We seek the strain along [0001] under uniaxial stress at which CdSnAsP (R3m) has a volume per atom of 27.364 Å³, within 0.020 Å³. The answer comes from PBE+D3 calculations in CP2K 2026.2. The calculations can be done at -2.4, -1.6, -0.8 and 0 % only.

The first run, at 0 %, gives 27.663 Å³. The value so far is too high. It is known that stretching a crystal usually gives it more volume. The next run therefore used -0.8 % and gave 27.559 Å³. A straight line through the last two runs reaches the target at about -2.30 %. The nearest available setting is -2.4 %. It gives 27.351 Å³. This is within the tolerance, and the search ends.